The task is to find the biaxial strain in the (001) plane at which CaMnO2 (C2/m) has a density of 4.37 g/cm³, within 0.01 g/cm³. The runs use rigid-ion Morse in LAMMPS. Only the following settings are available: -2.4, -1.6, -0.8 and 0 %.

At 0 %, the first run gives 4.28 g/cm³.

Here the value is too low. It is known that stretching a crystal usually lowers its density, so −1.6 % is chosen next. The run gives 4.37 g/cm³. This is within the tolerance, so the search ends here.